# Finding a crystal with the required density among crystals that contain vanadium

Task: among 11 crystals that contain vanadium, identify one whose density is 7.696 g/cm³ to within 0.300 g/cm³. The density is obtained with WC calculations in SIESTA, one crystal at a time.

The table gives the known mean atomic mass of each candidate.

| candidate | mean atomic mass (u) |
|---|---|
| Hf2VC3 (I4/mmm) | 74 |
| Ba2LaVO6 (C2/m) | 56 |
| TiVCN (P4/mmm) | 31 |
| VN (rock salt) | 32 |
| TiV2WO8 (Pm) | 38 |
| La6TiVO12 (P-62m) | 56 |
| ScVO4 (I4_1/amd) | 27 |
| HfTaVN3 (P3m1) | 75 |
| VWO4 (Cmmm) | 50 |
| VMoN (Imma) | 54 |
| VZn3 (Cu3Au type) | 62 |

Earlier results for crystals that contain vanadium show that those with a higher mean atomic mass mostly have a higher density. This guides the choice.

First, VN: 6.285 g/cm³. The value is too low. Moving to a higher mean atomic mass, TiV2WO8 (38 u) gives 6.177 g/cm³. TiV2WO8 does not follow the rule of thumb: its result lies further from the target. Other factors besides the mean atomic mass matter, and we continue. Since the value falls short of the target, we choose a higher mean atomic mass: VWO4 (50 u), which gives 7.882 g/cm³. The result agrees with the target of 7.696 g/cm³ within the tolerance, so this is the crystal sought.